We set out to find which of 14 crystals that contain oxygen has an elastic constant C44 of 21.11 GPa, within 3.00 GPa, calculating the elastic constant C44 with PBE in Quantum ESPRESSO 7.5 for one candidate at a time. Earlier calculations have already given the formation energy for every candidate, and these values are collected in the following table.

```
candidate         structure  formation energy (eV/atom)
LiAgO                P4/mmm                       -0.90
Ga2Ge2O7              Fd-3m                       -1.47
SrSnO3     cubic perovskite                       -2.11
In2MoO6            P4_2/mnm                       -1.62
NaLiTa2O4             P-3m1                       -2.27
MgZnCdO3               P3m1                       -1.61
Li2WGeO6                R-3                       -1.99
GaInO3             P6_3/mmc                       -1.70
LiAlO2                 R-3m                       -2.70
ScGa3O6                  R3                       -2.18
Ba2TeO                 R-3m                       -1.94
SiPbO4                F-43m                       -1.43
SrHf2PbO6            P4/mmm                       -2.94
Sc2GaInO6             P-3m1                       -2.46
```

Since earlier work on crystals that contain oxygen found that a higher formation energy usually accompanies a lower elastic constant C44, the candidates were chosen with this in mind.

A first calculation, for SiPbO4, yielded an elastic constant C44 of 8.00 GPa. With the value below the target, we moved to In2MoO6, whose formation energy of -1.62 eV/atom is lower, and found 59.63 GPa. Drawing a straight line through the two most recent results points to a formation energy of roughly -1.48 eV/atom. Among the candidates left, Ga2Ge2O7 lies closest, at -1.47 eV/atom, and its calculation returned 13.37 GPa. A straight line through the last two results puts the target at a formation energy of about -1.50 eV/atom. Of the remaining candidates, MgZnCdO3 comes nearest with -1.61 eV/atom, and it gave 22.69 GPa. This is the crystal that was sought, so the search ended here after four runs.